**Crystals that contain manganese with a given degree of spin polarisation near the Fermi level**

Which of 8 crystals that contain manganese has a degree of spin polarisation near the Fermi level of 8.67 %, within 2.00 %? The degree of spin polarisation near the Fermi level is calculated with rSCAN in VASP, one candidate at a time. Candidates listed with their known mean atomic mass:

\begin{tabular}{lr}
\hline
candidate & mean atomic mass (u) \\
\hline
MnCo2Pb (Heusler) & 95.0 \\
MnAu2 (I4/mmm) & 149.6 \\
Mn3GaN (Pm-3m) & 49.7 \\
MnPd2Sb (Heusler) & 97.4 \\
MnSi (P2\_13) & 41.5 \\
MnNi2Sb (Heusler) & 73.5 \\
MnCo2Sn (Heusler) & 72.9 \\
MnInCo2 (Heusler) & 71.9 \\
\hline
\end{tabular}

Earlier results for crystals that contain manganese show that those with a higher mean atomic mass mostly have a lower degree of spin polarisation near the Fermi level. This trend guides the choice of candidates, and it applies only to crystals that contain manganese.

A first calculation for MnCo2Pb yields 13.74 %. Too high: the search moves to a higher mean atomic mass, choosing MnPd2Sb (97.4 u). The result is 9.83 %. The search stops here, since this crystal meets the target. Total: two runs.